Screening of crystals of space group R-3m that contain palladium for shear modulus

Which of 12 crystals of space group R-3m that contain palladium has a shear modulus of 67 GPa, within 3 GPa? The shear modulus is calculated for one candidate at a time with PET-OMat-S in UPET 0.3.1.

The formation energy of each candidate, known from earlier calculations, is listed below.

```json
[
  {"candidate": "Co3Pd2", "formation energy (eV/atom)": 0.0859},
  {"candidate": "LaMg2Pd9", "formation energy (eV/atom)": -0.5067},
  {"candidate": "MnFe2Ni12Pd", "formation energy (eV/atom)": -0.0556},
  {"candidate": "CoPdSe2", "formation energy (eV/atom)": -0.1722},
  {"candidate": "LiY3Mg2Pd2", "formation energy (eV/atom)": -0.3099},
  {"candidate": "Ni2PdPt", "formation energy (eV/atom)": -0.0044},
  {"candidate": "Ni3Pd", "formation energy (eV/atom)": 0.0642},
  {"candidate": "CoPd2RuSi8", "formation energy (eV/atom)": -0.3119},
  {"candidate": "Co2Ni4Pd", "formation energy (eV/atom)": 0.0632},
  {"candidate": "FeCo2Pd4", "formation energy (eV/atom)": 0.0378},
  {"candidate": "PdRuSi4", "formation energy (eV/atom)": -0.2831},
  {"candidate": "Co2Ni2Pd", "formation energy (eV/atom)": 0.0762}
]
```

Candidates are selected according to a trend among crystals of space group R-3m that contain palladium: earlier results show that a higher formation energy mostly goes with a higher shear modulus.

1. Starting with LaMg2Pd9, the result is 29 GPa.
2. Too low, so the search turns to a higher formation energy, choosing PdRuSi4 (-0.2831 eV/atom), which gives 17 GPa.
3. PdRuSi4 moves the result away from the target, so more than formation energy matters. To raise the result, FeCo2Pd4, with a higher formation energy of 0.0378 eV/atom, is calculated next: 68 GPa.

This meets the target of 67 GPa within the tolerance, so the crystal is the one looked for.